The question addressed here is at which biaxial strain in the (001) plane the volume per atom of SiGe (zinc blende) comes to 21.08 Å³ within 0.03 Å³. Calculations with Tersoff in LAMMPS 22 Jul 2025 provide the answer. Calculations are available only at the settings -2.25, -1.5, -0.75 and 0 %.

Starting at 0 %, the calculation returns 21.27 Å³. It is known that stretching a crystal usually gives it more volume. As the result so far is too high, the search moves to −0.75 %, where the value is 21.08 Å³. This satisfies the tolerance, which concludes the search.